The task in this entry is to find, among 15 crystals that contain barium, one whose formation energy is −1.4349 eV/atom within 0.1000 eV/atom. Each candidate is calculated separately with MACE-MPA-0 in MACE.

From earlier calculations, the candidates have the volumes per atom shown here.

| candidate | structure | volume per atom (Å³) |
|---|---|---|
| Ba3AlO5 | I4/mcm | 17.70 |
| BaSc2Si2O8 | P-3c1 | 17.13 |
| BaHf2PbS6 | P4/mmm | 24.53 |
| BaNaSnBiO6 | F-43m | 14.81 |
| BaTi4Pb3O12 | I4mm | 14.52 |
| BaTiS3 | P4mm | 22.83 |
| Ba4TiRuO8 | Cmmm | 15.90 |
| Ba3CaN2O | P4/mmm | 24.86 |
| BaSrH4 | P4/mmm | 18.78 |
| Ba2CdOsC6 | Fm-3m | 16.81 |
| BaCaZr2O6 | I-42m | 14.47 |
| Ba2Ca2HfTi3O12 | P-4 | 12.77 |
| BaCaPb2O6 | P4/mmm | 15.82 |
| Ba2LaTaO6 | P4/mmm | 17.07 |
| Ba4Te3Se | Pm-3m | 42.68 |

I choose candidates with the help of earlier results for crystals that contain barium: in these, the volume per atom and the formation energy mostly rise together, so a larger volume per atom points to a higher formation energy. I start with Ba3CaN2O and obtain −0.9962 eV/atom. The value exceeds the target. Next comes BaTiS3, with a smaller volume per atom of 22.83 Å³, and it gives −1.6223 eV/atom. A straight line through the last two results puts the target at a volume per atom of about 23.44 Å³. Of the candidates left, BaHf2PbS6 comes nearest with 24.53 Å³, and it gives −1.3704 eV/atom. With this result the crystal matches the target, and I stop.